Here the question is at what biaxial strain in the (001) plane the band gap of B3AsN2 (I-4m2) comes to 1.213 eV within 0.030 eV, and it is answered by HSE06 calculations run in VASP. Before these calculations, the structures had been relaxed with PBEsol. Only the settings -1.6, -0.8, 0, +0.8 and +1.6 % were accessible in the calculations.

The search begins at 0 %, where the result is 1.622 eV.

To see which way to move from a value that is too high, the setting is changed to −1.6 %, where the result is 1.199 eV. This lies within the tolerance, so the search ends here.